# Finding a mean nearest-neighbour distance match among crystals of three elements

Search across 14 crystals of three elements. Target mean nearest-neighbour distance: 1.9831 Å ± 0.0300 Å. Each candidate is run with PET-OMat-S in UPET.

Mean atomic mass, already available, per candidate:

| candidate | structure | mean atomic mass (u) |
|---|---|---|
| MgTa2O6 | P4_2/mnm | 53.58 |
| In2SeS2 | C2 | 74.55 |
| SrCrO2 | P4/mmm | 42.90 |
| Hf3TiN4 | R-3m | 79.92 |
| CoSO4 | Cmcm | 25.83 |
| TiMoN2 | Pmm2 | 42.96 |
| ZnFe6Si | R-3m | 53.57 |
| HfGeTe4 | Cmc2_1 | 126.92 |
| FeCo6Pt7 | P4/mmm | 126.79 |
| La2Al3In | Pmm2 | 78.93 |
| LiCoO2 | R-3m | 24.47 |
| Y2NiSi3 | P-6m2 | 53.46 |
| TiMnRh2 | Heusler | 77.16 |
| MgAlSi4 | P2/m | 27.27 |

Guide for the selection: in earlier results for crystals of three elements, mean atomic masses and mean nearest-neighbour distances mostly rise together. Starting with Y2NiSi3, the mean nearest-neighbour distance comes out as 2.5536 Å. The result is above target, so LiCoO2, with a lower mean atomic mass of 24.47 u, is next. It gives 1.9723 Å. This crystal is the one the search was looking for.